Pressure as a handle on the volume per atom of Sr2HfSnO6 (P4/mmm)

In this exercise, the pressure is varied until the volume per atom of Sr2HfSnO6 (P4/mmm) lies within 0.02 Å³ of 13.95 Å³. The volume per atom is calculated with PBE in GPAW 26.7.0. You may choose from 0, 1.5, 3 and 4.5 GPa, and no other settings are possible.

We start at 0 GPa and obtain 14.08 Å³. So far the result is too high, and it is known that pressure lowers the volume per atom. The search therefore continues with 3 GPa and obtains 13.82 Å³.

A straight line through the last two runs reaches the target at about 1.5 GPa. The nearest available setting is 1.5 GPa, which gives 13.95 Å³. With this, the result is within the tolerance and we stop after three runs.